Target: a minimum optical phonon frequency of 121 cm⁻¹ for Ce3ZrO8 (C2/m), within 3 cm⁻¹. The setting varied is pressure, and each run uses PBEsol in the unnamed code. Runs can be performed only at 0, 5, 10 and 20 GPa.

The first run, at 0 GPa, gives 53 cm⁻¹. Because the opening run sat at an extreme of the range and fell short, the search can move in one direction only. 5 GPa is next and yields 82 cm⁻¹. The straight line through the two most recent runs meets the target at about 11.7 GPa. At 10 GPa, the nearest setting, the result is 99 cm⁻¹. From the last two runs, a linear estimate places the target at roughly 16.5 GPa. The run at 20 GPa, the nearest setting, yields 121 cm⁻¹. This is within the tolerance, so the search ends.